Which of 11 crystals of space group Pnma has a minimum direct gap of 1.23 eV within 0.20 eV? Candidates are calculated one after the other with HSE06@PBE in GPAW 26.7.0. Structures were taken from a prior relaxation with PBEsol. The following table lists the candidates with their mean atomic masses, which are known beforehand.

| candidate | mean atomic mass (u) |
|---|---|
| SrSi2 | 47.93 |
| ZnIn2O4 | 51.29 |
| NaLiTe | 52.51 |
| BiSbS3 | 85.38 |
| YAlO3 | 32.78 |
| Rb2S | 67.67 |
| LiCdPO4 | 30.62 |
| BiSbSe3 | 113.53 |
| Al2SiO5 | 20.26 |
| NaTaO3 | 50.39 |
| K2S | 36.75 |

For crystals of space group Pnma, earlier results indicate that a higher mean atomic mass mostly goes with a smaller minimum direct gap. The next candidate is chosen on this basis.

For NaLiTe, the first candidate, the calculated minimum direct gap is 3.21 eV.

Above target. Next is BiSbS3, with a higher mean atomic mass (85.38 u). Result: 1.74 eV.

Too high. Moving to a higher mean atomic mass, the next run is BiSbSe3 (mean atomic mass 113.53 u), with a result of 1.35 eV.

This is the required crystal. The search is complete after three runs.